The question is which of 11 crystals that contain nitrogen has a density of 12.7 g/cm³, within 0.4 g/cm³. The density is calculated with PBE in VASP 6.6.1, one candidate after the other. The table lists the mean atomic mass of each candidate. These values are already known.

| candidate | mean atomic mass (u) |
|---|---|
| W2BiN4 (I4/mmm) | 90.38 |
| ZrTa3N4 (Pm-3m) | 86.26 |
| Mg5SnN2 (P6/mmm) | 33.53 |
| TaN (NiAs type) | 97.48 |
| EuMoN2 (P6/mmm) | 68.98 |
| Ti2BN (P4/mmm) | 30.14 |
| Hf2NO (P4/mmm) | 96.75 |
| GeN (CsCl type) | 43.32 |
| YAl2N3 (R-3m) | 30.82 |
| Cs3TlN2 (P-3m1) | 105.19 |
| HfB3N (Pm-3m) | 44.99 |

The choice follows a trend seen in earlier results for crystals that contain nitrogen. When the mean atomic mass is higher, the density is mostly higher too. The first candidate is YAl2N3. Its density comes out as 2.9 g/cm³. This is too low. So a crystal with a higher mean atomic mass is next: TaN, with 97.48 u. It gives 14.8 g/cm³. The last two results give a linear estimate: a mean atomic mass of about 85.72 u. Of the candidates left, ZrTa3N4 is closest, at 86.26 u. It gives 12.8 g/cm³. This crystal meets the target of 12.7 g/cm³. The search ends here.